## Point defects in crystals that contain tin with a prescribed change in volume per atom

Problem: which of 14 point defects in crystals that contain tin has a change in volume per atom of -0.959 %, within 0.200 %? The change in volume per atom is calculated with PBE+D3(BJ) in VASP, one candidate at a time.

The table gives the distance to the site's neighbours of the candidates, taken from earlier calculations.

| candidate | crystal structure | defect | mean distance to neighbours (Å) |
|---|---|---|---|
| TiSn2S6 | P-3m1 | Sb-doped, cell of 36 atoms | 2.582 |
| TaSnSe2S2 | P3m1 | 12.5% Cl | 2.724 |
| CdSn5O6 | Pm | 16.7% N | 2.206 |
| TiSn3Se5S3 | P3m1 | Sb-doped, cell of 36 atoms | 2.692 |
| ZrHf2SnS8 | P2/m | Ti-doped, cell of 24 atoms | 2.462 |
| Sn4TeS7 | P3m1 | 25% Al | 2.434 |
| Ti2Sn3Se5S5 | P3m1 | 11.1% Sb | 2.710 |
| TiSn2Se6 | P-3m1 | 16.7% P | 2.509 |
| ZrSnS4 | P2/m | As-doped, cell of 24 atoms | 2.845 |
| Sn2Te2SeS | P3m1 | Sb-doped, cell of 24 atoms | 2.693 |
| TiSnTe2S2 | P3m1 | Sb-doped, cell of 24 atoms | 2.608 |
| HfSn3Se6S2 | P3m1 | I-doped, cell of 36 atoms | 3.001 |
| ZrSnTeSe3 | P3m1 | In-doped, cell of 24 atoms | 2.745 |
| SnSe2 | P6_3mc | Nb-doped, −3% biaxial strain in the (0001) plane, cell of 24 atoms | 2.611 |

Within point defects in crystals that contain tin, earlier results show that candidates with a larger distance to the site's neighbours mostly have a larger change in volume per atom. The next candidate is chosen accordingly.

The search begins with Ti2Sn3Se5S5 with 11.1% Sb, which gives -0.042 %. The value is above the target. The next candidate, Nb-doped SnSe2, has a smaller distance to the site's neighbours of 2.611 Å and yields -0.837 %. With -0.837 %, Nb-doped SnSe2 fulfils the condition after two runs.